**Memo: biaxial strain in the (110) plane needed to reach a target strain normal to the plane for ZrV2 (cubic Laves)**

This memo reports a search for the biaxial strain in the (110) plane at which ZrV2 (cubic Laves) has a strain normal to the plane of -1.234 %, to within 0.200 %. All runs use SCAN in VASP. Runs are available only at -1, -0.5, +0.5 and +1 %.

Starting at +1 % yields -2.062 %. Current result: too low. It is known that a crystal that is stretched in a plane usually gets thinner across it. That points to -0.5 %, which gives 0.780 %. The next setting comes from a straight line through the last two runs, which hits the target at roughly +0.56 %. Nearest available is +0.5 %, with -1.104 %. That is within tolerance of the target, so the search stops here.